**Looking through crystals of three elements for a target value of isotopically pure lattice thermal conductivity at 300 K**

Question: which of 10 crystals of three elements has an isotopically pure lattice thermal conductivity at 300 K of 33 W/(m K), within 2 W/(m K)? The isotopically pure lattice thermal conductivity at 300 K is calculated for one candidate at a time, with r2SCAN in the unnamed plane-wave code. Candidates with their known mean atomic mass:

| candidate | mean atomic mass (u) |
|---|---|
| Ga5In3Sb8 (I-4m2) | 104.20 |
| Al3InAs4 (Pmm2) | 61.93 |
| CdPbAs2 (I-42d) | 117.36 |
| ZnBeSe2 (Pmc2_1) | 58.08 |
| Al6As5P (P3m1) | 47.29 |
| Al3InP4 (Pmm2) | 39.96 |
| Zn3CdS4 (P-43m) | 54.60 |
| YTaO4 (P2/c) | 55.64 |
| CdSiP2 (I-42d) | 50.61 |
| Al3InN4 (Pmm2) | 31.47 |

Among crystals of three elements, a higher mean atomic mass mostly goes with a lower isotopically pure lattice thermal conductivity at 300 K, according to earlier results. The choice follows this.

Starting with Al3InN4, the isotopically pure lattice thermal conductivity at 300 K comes out at 85 W/(m K). Since the value is too high, a crystal with a higher mean atomic mass is chosen next. This is Ga5In3Sb8, with 104.20 u, and it gives 14 W/(m K). The result lies below the target. The next candidate therefore has a lower mean atomic mass: Al3InAs4, at 61.93 u, which gives 26 W/(m K). On a linear estimate, the required mean atomic mass is about 37.27 u. The nearest remaining crystal, Al3InP4 with 39.96 u, gives 32 W/(m K). This is the crystal that was looked for, so the search stops here.